### Matching a wanted minimum direct gap within crystals that contain bismuth

The target is a minimum direct gap of 5.3 eV, within 0.2 eV. The candidates are 10 crystals that contain bismuth. Each is calculated in turn with r2SCAN0 in VASP. All structures had been relaxed with PBE before this step.

We already know the mean atomic mass of every candidate. The table lists these values.

```
candidate,structure,mean atomic mass (u)
AlGaBiP,Pmm2,84.16
KMgBi,P4/nmm,90.79
ScInBi2O6,R3,67.37
VBi2AsO8,I-4,55.98
LaScAlBiO6,R3,51.58
LuScAlBiO6,R3,55.19
CuBiS2,I-42d,84.16
AlGaBiSb,Pmm2,106.86
YScAlBiO6,R3,46.58
ScAlGaBiO6,R3,44.66
```

The choice rests on earlier results for crystals that contain bismuth. There, a higher mean atomic mass mostly comes with a smaller minimum direct gap.

1. CuBiS2 is calculated first. Its minimum direct gap is 2.1 eV.
2. The value is too low. We choose YScAlBiO6, whose mean atomic mass is lower, at 46.58 u. It returns 4.6 eV.
3. This is too low. So a crystal with a lower mean atomic mass comes next. That is ScAlGaBiO6, with a mean atomic mass of 44.66 u. It gives 5.4 eV.

This crystal meets the target of 5.3 eV. The search stops here.